At what biaxial strain in the (0001) plane does the maximum zone-centre phonon frequency without LO shift of AlInO3 (R3c) reach 666.73 cm⁻¹, to within 2.00 cm⁻¹? We answer this with calculations using PBEsol in GPAW 26.7.0. The set of available settings is limited to 0, +0.75, +1.5 and +2.25 %.

We start at 0 %, which gives 677.22 cm⁻¹. At the extreme setting the value is too high. With no setting further out to try, the search has to continue on the opposite side, and +1.5 % is the next candidate. Its result is 655.93 cm⁻¹.

A linear estimate from the last two runs puts the target at about +0.74 %. The nearest setting we can use is +0.75 %, giving 666.49 cm⁻¹. As this falls within the tolerance, we stop the search, having made three runs in total.